Adjusting the mean nearest-neighbour distance of SiGe (zinc blende) by varying the biaxial strain in the (001) plane

Our question concerns SiGe (zinc blende): for which biaxial strain in the (001) plane is its mean nearest-neighbour distance equal to 2.4017 Å, within a tolerance of 0.0020 Å? We answer it by calculation, using GPAW with PBEsol. In the present case, a calculation can be run at -2.4, -1.6, -0.8 and 0 % only.

To begin with, we try −2.4 %, and the result is 2.3831 Å. The current value is too low. From physics we expect the following: stretching a crystal usually moves its atoms apart. Following this, we continue with −1.6 % and obtain 2.3908 Å.

If we draw a straight line through the last two runs, it meets the target at roughly −0.47 %. We therefore take the nearest available setting, −0.8 %, and obtain 2.3985 Å. The direction was correct, but the target has not yet been reached. Continuing to 0 %, we obtain 2.4063 Å. At this stage we have tried the neighbouring settings −0.8 % and 0 %. The target of 2.4017 Å lies between their results, but neither falls within the tolerance, so the search stops here. The nearest result belongs to −0.8 % and equals 2.3985 Å. A linear estimate places the target at roughly −0.47 %.